For ScInCu2O4 (C2/m), the question was at which strain along [001] under uniaxial stress its volume per atom would equal 13.420 Å³, to within 0.010 Å³. Runs with PBEsol in SIESTA were made to answer it. Only the settings 0, +1, +2 and +3 % were available for the runs.

The first run, at 0 %, gave 13.283 Å³. The result up to this point had been too low. As stretching a crystal usually gives it more volume, +1 % lay on the side that should correct this, and it gave 13.349 Å³. A straight line through the last two runs reached the target at about +2.1 %. The nearest available setting was +2 %, which gave 13.414 Å³. The search was therefore finished, having reached 13.420 Å³ within the tolerance.

Each run described above appears in the table below, ordered by when it was made.

| strain (%) | volume per atom (Å³) |
|---|---|
| 0 | 13.283 |
| 1 | 13.349 |
| 2 | 13.414 |